Finding a crystal with a given mean nearest-neighbour distance among crystals of space group Pmmm

We search 13 crystals of space group Pmmm for one with a mean nearest-neighbour distance of 2.686 Å, within 0.030 Å. One candidate at a time is calculated with PBEsol in GPAW.

The mean atomic mass is known for all candidates and is given below.

| candidate | mean atomic mass (u) |
|---|---|
| FeCoCuPd | 71 |
| Ti3NbC4 | 36 |
| HfSi3O8 | 33 |
| Nb2WMoO8 | 49 |
| ZrTa7Si8 | 99 |
| NiPdPtRu | 115 |
| ZrMo7Si8 | 62 |
| Ti2V2Si3Ge | 44 |
| TiTaCoRu | 97 |
| Ge4SeS3 | 58 |
| HfSiSn2O8 | 48 |
| Ta3MoC4 | 86 |
| Ti3NbSi2Ge2 | 55 |

The choice is guided by earlier results for crystals of space group Pmmm. In these, the crystals with a higher mean atomic mass mostly also have a larger mean nearest-neighbour distance.

First, FeCoCuPd is calculated. The result is a mean nearest-neighbour distance of 2.525 Å.

The result is below the target. The next choice is a crystal with a higher mean atomic mass: Ta3MoC4, at 86 u. It gives 2.201 Å.

For Ta3MoC4, the value went the wrong way, contrary to the rule of thumb. This shows that the mean atomic mass is not the only factor. We continue. To raise the result, we choose a higher mean atomic mass. The candidate NiPdPtRu (115 u) gives 2.663 Å.

No further crystals need to be checked, because this result is within the tolerance. This crystal is the one that was looked for.